For AlIn5As6 (Cm), the question is which strain along [010] under uniaxial stress gives a volume per atom of 28.41 Å³, to within 0.02 Å³. It is answered with MACE-MPA-0 calculations in MACE 0.3.16. Only the following settings can be calculated: -3, -2, -1 and 0 %.

The search starts at -2 %, which gives 28.30 Å³. With the result too low and given that stretching a crystal usually gives it more volume, the search moves to 0 %: 28.52 Å³. From the last two runs, a linear estimate places the target at roughly -1.0 %. The run at -1 %, the nearest setting, yields 28.42 Å³. That is close enough to 28.41 Å³, and the search finishes here.